Exercise: choosing among crystals of space group C2/m by minimum direct gap

Problem: 8 crystals of space group C2/m are candidates for a minimum direct gap of 3.70 eV, within 0.20 eV. We calculate them one by one with HSE06@PBE in GPAW. The geometries come from an earlier relaxation with another method, r2SCAN.

For each candidate, the mean atomic mass is given:

```
candidate,mean atomic mass (u)
Mg2As2O7,28.2
HfGe3O8,43.7
Mg2Sb2O7,36.7
MgCd2C3N6,30.8
Mg2Bi2O7,52.6
SiGe2,57.8
Sr2HfSnO6,56.8
Mg2P2O7,20.2
```

Use the trend found earlier for crystals of space group C2/m: a higher mean atomic mass mostly means a smaller minimum direct gap. We start with Mg2Sb2O7: 4.25 eV. The result is above the target, so we move to a higher mean atomic mass and take Mg2Bi2O7, at 52.6 u. Result: 1.93 eV. Linear estimate from the last two results: a mean atomic mass of about 40.5 u. The closest remaining candidate is HfGe3O8, at 43.7 u. It gives 3.85 eV. The search ends here: this crystal is the one sought, after three runs.